Finding the pressure that gives Co2PdRuSi8 (P4/mmm) a target density

Using UPET 0.3.1 at the PET-OMAD-S level, we search for the pressure that brings the density of Co2PdRuSi8 (P4/mmm) to 5.588 g/cm³ within 0.010 g/cm³. Runs are available at 0, 2, 4 and 8 GPa and at no intermediate values.

Starting from 0 GPa, the result is 5.522 g/cm³. Because pressure raises the density, a result that is too low points to 2 GPa as the next setting. This run gives 5.588 g/cm³. This lies within the tolerance of the target, so the search ends after two runs.